A screen of crystals that contain aluminium for a chosen Debye temperature

The aim was to identify which of 11 crystals that contain aluminium had a Debye temperature of 997.7 K within 20.0 K. Candidates were calculated one after the other with MACE-MPA-0 in MACE. The volume per atom of each candidate, known from earlier calculations, is listed below.

```
candidate            volume per atom (Å³)
NbAlCO (P3m1)                       12.60
AlGaBN3 (C222_1)                     9.11
Al2Co (CdI2 type)                   13.52
AlFeO3 (R3c)                         9.66
AlBO3 (R-3c)                         8.25
Al3Ga5As4P4 (R3m)                   22.15
Al2GaSbP2 (P3m1)                    23.41
Ti3Al2Ni2Cu3 (Amm2)                 13.82
AlIn3O6 (R32)                       11.99
AlCuO2 (P6_3/mmc)                   10.32
Al2GaSb2As (Imm2)                   27.66
```

Earlier results for crystals that contain aluminium showed that those with a larger volume per atom mostly had a lower Debye temperature. This trend guided the choice of candidates. The calculation for Al3Ga5As4P4, the first candidate, yielded 371.9 K. To raise the result, we selected AlGaBN3, whose volume per atom of 9.11 Å³ was smaller, and obtained 842.5 K. The value lay below the target, and the search moved to a smaller volume per atom. The candidate AlBO3, with a volume per atom of 8.25 Å³, gave 996.9 K. After three runs, AlBO3 was found to meet the target, with 996.9 K.